The question is at which biaxial strain in the (0001) plane the elastic constant C11 of ScAlN2 (R-3m) reaches 553 GPa, within 4 GPa. We answer it with PBEsol calculations in Quantum ESPRESSO. Only -2.4, -1.6, -0.8 and 0 % are possible settings for a run here.

The first run, at 0 %, gives 480 GPa.

The first run used a setting at the end of the range. Its result was too low. Only settings on one side remain. The next run uses −1.6 %. It gives 527 GPa.

From the last two runs, a straight line gives about −2.49 %. Closest available is −2.4 %, which gives 552 GPa.

The result matches 553 GPa within the tolerance, which ends the search after three runs.